## Screening crystals that contain gold for a target Fermi velocity

There are 11 crystals that contain gold. We need one with a Fermi velocity of 3.1 ×10⁵ m/s within 0.2 ×10⁵ m/s. Each candidate is run separately with LDA in GPAW. The crystal structures were relaxed beforehand with r2SCAN. The mean atomic mass of each candidate is already known:

| candidate | structure | mean atomic mass (u) |
|---|---|---|
| CuAu3 | Cu3Au type | 164 |
| AuSn | NiAs type | 158 |
| AuSn | CsCl type | 158 |
| InCuAu2 | I4/mmm | 143 |
| InCuAu2 | P4/mmm | 143 |
| Ni2AuSi | Heusler | 86 |
| InAu2Pd | P4/mmm | 154 |
| AgAuO2 | R-3m | 84 |
| InAuSb2 | P3m1 | 139 |
| CuAgAuSn | P3m1 | 122 |
| AgAu3 | Cmmm | 175 |

Guide for the choice: among crystals that contain gold, a higher mean atomic mass has mostly come with a higher Fermi velocity in earlier results. Run 1 is InAu2Pd. The Fermi velocity comes out at 6.7 ×10⁵ m/s. Too high, so we look for a lower mean atomic mass. CuAgAuSn has 122 u. It gives 9.0 ×10⁵ m/s. For CuAgAuSn the result moved away from the target. The mean atomic mass is a rough guide only. We continue. Since the result is above the target, AgAuO2 is chosen next for its lower mean atomic mass of 84 u. Its result is 3.1 ×10⁵ m/s. This is the crystal in question, and the search is done.